From 10 crystals that contain silicon, a crystal with a lattice thermal conductivity at 300 K of 9.26 W/(m K), within 2.00 W/(m K), is to be found. Candidates are calculated singly with PBEsol in the unnamed plane-wave code.

From previous calculations, the Debye temperature is available for each candidate. These values are given below.

```
candidate          elastic Debye temperature (K)
AuSi2P3 (Imm2)                            375.94
Zn2SiGeSb4 (I-4)                          260.29
SiO2 (P3_221)                             539.66
Hf2SiSnO8 (Immm)                          531.89
Si7Ge (P-43m)                             565.17
SiC (zinc blende)                        1145.62
HfSiSn2O8 (Cmmm)                          583.88
Si3GeO8 (C2/m)                           1018.66
CdSiAs2 (I-42d)                           292.03
Si11Ge (P3m1)                             584.16
```

For crystals that contain silicon, earlier calculations indicate that the lattice thermal conductivity at 300 K is mostly higher where the Debye temperature is higher. Candidates are selected with this in mind.

The search starts with Si3GeO8, for which 41.30 W/(m K) is obtained. Too high. A lower Debye temperature is chosen next, that of Si11Ge (584.16 K), which yields 56.38 W/(m K). The result for Si11Ge moved away from the target, against the rule of thumb, so the Debye temperature is not all that counts. The search is continued. Since the value is too high, Hf2SiSnO8 is calculated next for its lower Debye temperature of 531.89 K. The result is 11.91 W/(m K). This is too high, so a crystal with a lower Debye temperature is taken next: AuSi2P3, with 375.94 K. It gives 7.97 W/(m K). The crystal sought is thus identified after four runs.